The target is a volume per atom of 26.147 Å³ for GaInAs2 (R3m), within 0.070 Å³. To find the biaxial strain in the (0001) plane that gives it, runs with PBEsol in VASP were made. At present, runs can be set up at -2, -1, 0, +1 and +2 % only.

A first run at -1 % results in 25.088 Å³. It is known that stretching a crystal usually gives it more volume. As the current value is too low, the next setting is 0 %, and it gives 25.457 Å³. According to a straight line through the last two runs, about +1.9 % should meet the target. The run at +2 %, the closest setting, gives 26.188 Å³. With this, the search is complete after three runs.